This section determines the biaxial strain in the (100) plane that gives Ba2TaGaO6 (P4/mmm) a mean nearest-neighbour distance of 2.1664 Å, within 0.0010 Å, from MACE-MPA-0 calculations in MACE. The available settings are limited to -1.2, 0, +1.2 and +2.4 %.

We start at +1.2 % and obtain 2.1698 Å. The current value is too high. Since stretching a crystal usually moves its atoms apart, the next run uses 0 % and gives 2.1665 Å. The search therefore ends after two runs, since the result falls within the tolerance.